Searching films that contain aluminium for a target band gap

Goal of this workflow: among 11 films that contain aluminium, find one whose band gap is within 0.1 eV of 0.5 eV. The candidates are calculated one at a time in GPAW 26.7.0 at the PBE level. For reference, the candidates and their mean nearest-neighbour distances from earlier calculations are:

| candidate | crystal structure | film | mean nearest-neighbour distance (Å) |
|---|---|---|---|
| TiAl2(111) | fluorite | 17.8 Å | 2.662 |
| Al3Ga2SbAs4(11-20) | R3m | 8.3 Å | 2.492 |
| AlIn2As3(100) | I-4m2 | 4.3 Å | 2.532 |
| AlGa5As6(010) | Cm | 18.3 Å | 2.483 |
| SrAl2Si2(11-20) | P-3m1 | 8.4 Å | 2.619 |
| BaAl4(100) | I4/mmm | 13.7 Å | 2.858 |
| MnAlAu2(110) | Heusler | 9.0 Å | 2.758 |
| Al2CoNi(110) | Pmm2 | 6.5 Å | 2.433 |
| TaAlO4(110) | C2/m | 7.2 Å | 1.808 |
| AlN(001) | rock salt | 4.0 Å | 2.041 |
| Ba2AlAs(010) | Amm2 | 7.6 Å | 3.024 |

Earlier results for films that contain aluminium show that those with a larger mean nearest-neighbour distance mostly have a smaller band gap. This guides which candidate to try next. To begin, we calculate MnAlAu2(110) and obtain 0.0 eV. The result is below the target. Next is SrAl2Si2(11-20), whose mean nearest-neighbour distance is smaller at 2.619 Å, and it comes out at 0.5 eV. That matches 0.5 eV within the tolerance, so this crystal is the one, found after two runs.